The target is a band gap of 2.63 eV, within 0.10 eV. There are 8 crystals that contain zinc to choose from. Candidates are calculated one by one, using rSCAN in VASP. The crystal structures were relaxed beforehand with PBE.

For each candidate, the mean atomic mass is known in advance. It is shown below.

| candidate | structure | mean atomic mass (u) |
|---|---|---|
| ZnBe2Al2Ni | Pm | 33 |
| ZnS | P3m1 | 49 |
| MgZnSeS | R3m | 50 |
| Mg3ZnO4 | Imm2 | 25 |
| ZnBeO2 | P3m1 | 27 |
| ZnCdSi | P-6m2 | 69 |
| ZnSiN2 | P2_1/c | 30 |
| ZnGeN2 | R3m | 42 |

Earlier results cover crystals that contain zinc. In them, the band gap is mostly smaller where the mean atomic mass is higher. This helps decide which candidate to try. The search begins with ZnBe2Al2Ni. The band gap is 0.00 eV. That is too low. So the next crystal should have a lower mean atomic mass. The choice is Mg3ZnO4, with a mean atomic mass of 25 u. It gives 2.97 eV. The last two results define a straight line. That line meets the target at a mean atomic mass near 26 u. So ZnBeO2 is next, at 27 u. It yields 2.68 eV. That is close enough to 2.63 eV. So this crystal is the answer. It took three runs.